Calculations with UPET at the PET-OMAD-S level are employed to determine the strain along [1-100] under uniaxial stress at which the density of SiC (P3m1) equals 3.180 g/cm³ within 0.004 g/cm³. In practice this question can only be addressed at -2, -1, 0, +1 and +2 %, since these are the only settings at which runs are possible.

A calculation at 0 % provides the starting value of 3.217 g/cm³. The result so far was too high, and since stretching a crystal usually lowers its density, the next run used +1 %, which gave 3.194 g/cm³. The last two results, joined by a straight line, point to a setting of about +1.6 %. The nearest one, +2 %, gives 3.172 g/cm³. No available setting satisfies the target of 3.180 g/cm³. The results for the adjacent settings +1 % and +2 % lie on either side of it without coming within the tolerance, and the nearer of them, +2 %, gives 3.172 g/cm³. Interpolating linearly between the two suggests that the target would be reached at about +1.6 %.